### Pressure as a means to set the mean nearest-neighbour distance of AlB3P2N2 (R3m)

At which pressure does the mean nearest-neighbour distance of AlB3P2N2 (R3m) come to 1.8116 Å, within 0.0010 Å? This is answered with GFN1-xTB in tblite. The calculations cover only the settings 0, 3, 6 and 9 GPa.

A first run is made at 9 GPa. The result is 1.7951 Å. The result so far is too low. Since pressure usually brings the atoms closer together, the next setting is 6 GPa. It gives 1.8032 Å.

A straight line through the last two points crosses the target at about 2.9 GPa. The run at 3 GPa, the nearest setting, gives 1.8115 Å. With this, the target is reached. Three runs were needed in total.